Biaxial strain in the (001) plane as a means of setting the minimum direct gap of HfO2 (Pca2_1)

This section determines the biaxial strain in the (001) plane at which HfO2 (Pca2_1) attains a minimum direct gap of 4.563 eV, within 0.005 eV, using PBE calculations carried out in VASP 6.6.1. Calculations are available at -1.5, -0.75, 0, +0.75 and +1.5 % and at no other settings.

The first run, at 0 %, gives 4.579 eV. With only one value, and that one above the target, the direction of the next step is not yet known. A run at +1.5 % is therefore added, giving 4.607 eV. Fitting a straight line to the last two runs gives an estimate of about −0.86 % for the target. With −0.75 % as the nearest available setting, the result is 4.561 eV. Since this falls within the tolerance, the search is complete.